Finding the pressure that gives NaLaZr2O6 (Pmm2) a chosen lattice parameter b

This section looks for the pressure that gives NaLaZr2O6 (Pmm2) a lattice parameter b of 8.2600 Å, allowing a tolerance of 0.0080 Å. The calculations were carried out with PBE in VASP. It should be said that runs could only be carried out at 0, 3, 6 and 9 GPa, and no intermediate settings were considered.

The search began with a run at 0 GPa, giving 8.3253 Å.

It is known that pressure usually shortens the lattice parameters. As the result up to this point was too high, this pointed towards 6 GPa, which gave 8.2453 Å.

Since the target falls between the values at 0 GPa and 6 GPa, I tried 3 GPa, which lies between them, and it gives 8.2849 Å.

None of the available settings met the tolerance. The target, 8.2600 Å, lies between the results for 3 GPa and 6 GPa, two neighbouring settings, and 6 GPa comes closest with 8.2453 Å. Drawing a straight line between the two results gives an estimate of about 4.9 GPa for the target.